Goal: find the biaxial strain in the (001) plane at which the density of In3As2P (Pmm2) reaches 5.32 g/cm³, within 0.01 g/cm³. We run GFN1-xTB calculations in tblite. The only settings we can calculate are -2, -1, 0, +1 and +2 %.

We begin with 0 %, which yields 5.28 g/cm³.

We know that stretching a crystal usually lowers its density. With the value too low, the next setting is -1 %, and it returns 5.32 g/cm³. That lies close enough to 5.32 g/cm³, and the search ends after two runs.